For Mg3Sb2 (P-3m1), we searched for the biaxial strain in the (0001) plane at which the maximum zone-centre phonon frequency without LO shift equals 264.4 cm⁻¹ to within 0.7 cm⁻¹, using r2SCAN as implemented in VASP 6.6.1. Only the settings -2.25, -1.5, -0.75 and 0 % are accessible in these calculations.

The first run, at 0 %, gives 251.3 cm⁻¹.

Because the first run was made at an extreme setting and its value came out too low, the search can move in one direction only. With -0.75 %, the result is 253.6 cm⁻¹.

Moving in the same direction, but further, to -2.25 %, gives 264.6 cm⁻¹.

This is within the tolerance, so the search is complete.